# Finding the biaxial strain in the (001) plane at which Sc3TaO7 (C222_1) reaches a given in-plane stress

The target is an in-plane stress of 2.4 GPa for Sc3TaO7 (C222_1), within 0.5 GPa, and the setting to find is the biaxial strain in the (001) plane. The runs used PBE in VASP 6.6.1. Runs are possible only at -2, -1, +1 and +2 %.

At -1 %, the first run gives -2.6 GPa. The value so far is too low. Since more stretching needs more tensile stress, the next run was +2 %, which gave 4.9 GPa. A linear estimate through the last two runs gives about +1.0 %. +1 % is the nearest setting there, with 2.5 GPa. This meets the target of 2.4 GPa within the tolerance, and the search stops after three runs.